This search goes through 14 crystals of space group F-43m, calculating one volume per atom at a time with PBE in VASP, until one comes within 0.9 Å³ of 30.4 Å³. The following table shows the known mean atomic mass of each candidate.

| candidate | mean atomic mass (u) |
|---|---|
| TaSi2 | 79.0 |
| RuH4Cl | 23.4 |
| Ge5As | 73.0 |
| La5O | 118.4 |
| Mn3B4 | 29.7 |
| Cu5Mo | 68.9 |
| CaGe4N | 57.4 |
| PtSi4Ge | 63.3 |
| ScAl4N | 27.8 |
| BC5 | 11.8 |
| Ge5F | 63.7 |
| SiTe2 | 94.4 |
| ZrPdSi4 | 51.7 |
| ZnSe5 | 76.7 |

In earlier results for crystals of space group F-43m, the mean atomic mass and the volume per atom mostly rise together, so a higher mean atomic mass points to a larger volume per atom. This guides the choice.

1. For Ge5F, the first candidate, the calculated volume per atom is 19.0 Å³.
2. The value lies below the target. We therefore choose a crystal with a higher mean atomic mass, namely La5O (118.4 u), which gives 33.4 Å³.
3. From a linear estimate, a mean atomic mass of about 107.0 u should hit the target. Of the remaining crystals, SiTe2 is closest at 94.4 u, and its result is 30.0 Å³.

This crystal is the one we were looking for, so the search ends after three runs.